Tuning the density of states near the Fermi level of SiSI2 (C2/m) through the strain along [010] under uniaxial stress

At which strain along [010] under uniaxial stress does the density of states near the Fermi level of SiSI2 (C2/m) come to 0.377 states/eV per atom, within 0.006 states/eV per atom? This is answered with calculations using PBE in SIESTA. The crystal structures had been relaxed with rVV10 before these calculations. The choice is limited to -3, -1.5, 0, +1.5 and +3 %, because runs were possible only at these settings.

At 0 %, the first calculation gives 0.449 states/eV per atom. This lies above the target. To find out which way to go, a second run is made at +3 %, and it gives 0.501 states/eV per atom. From a straight line through the last two runs, the target should be reached near −4.2 %. The run at −3 %, the nearest available setting, gives 0.375 states/eV per atom. The difference from the target is within the tolerance, and the search was complete after three runs.

All of these runs are collected in the following table in the order they were carried out.

```
strain (%)  DOS within 0.2 eV of the Fermi level (states/eV per atom)
0                                                               0.449
3                                                               0.501
−3                                                              0.375
```